This section records a search among 11 films that contain nickel for one with a maximum atomic spin moment of 3.64 μB, within 0.10 μB. Each candidate was calculated in turn with PBEsol in GPAW. The crystal structures come from an earlier relaxation with PBE. For each candidate, the density of states near the Fermi level is already known from earlier calculations. I collect these values in the following table.

| candidate | crystal structure | film | DOS within 0.2 eV of the Fermi level (states/eV per atom) |
|---|---|---|---|
| FeNiCuO3(001) | – | 13 Å, Cu at the surface | 0.54 |
| Al2CoNi(110) | P4/mmm | 8.2 Å | 0.57 |
| ZnFeNi2(110) | – | 8 Å, Fe at the surface | 0.71 |
| Ni3Pt(111) | – | 8 Å, Pt at the surface | 1.72 |
| Ni2WMo(001) | – | 11 Å, W at the surface | 1.55 |
| Ni2Au3(111) | – | 12 Å, Ni at the surface | 1.55 |
| Mn2NiAu(110) | P4/mmm | 8.3 Å | 0.53 |
| NiPt(110) | – | 12 Å, Pt at the surface | 1.56 |
| Fe2NiO3(001) | – | 13 Å, Fe at the surface | 0.73 |
| Ni3CuPt2(110) | – | 12 Å, Cu at the surface | 1.52 |
| FeNi6Pt(111) | – | 8 Å, Fe at the surface | 1.41 |

For films that contain nickel, earlier results indicate that a higher density of states near the Fermi level mostly goes with a smaller value of maximum atomic spin moment, and I chose the candidates with this in mind. My first calculation was for NiPt(110). The result is 0.85 μB. That is too low, so I turned next to a crystal with a lower density of states near the Fermi level: ZnFeNi2(110), whose density of states near the Fermi level is 0.71 states/eV per atom. It gives 3.01 μB. Since the result is too low, the next candidate has a lower density of states near the Fermi level. I chose Mn2NiAu(110) (0.53 states/eV per atom), which gives 3.82 μB. A straight line through the last two results puts the target at a density of states near the Fermi level of about 0.57 states/eV per atom. Of the remaining candidates, Al2CoNi(110) comes closest (0.57 states/eV per atom), and it gives 0.22 μB. The result lies below the target, so the next candidate was FeNiCuO3(001), with a lower density of states near the Fermi level of 0.54 states/eV per atom. Its result is 3.69 μB. So this is the crystal that the search was meant to find, reached after five runs.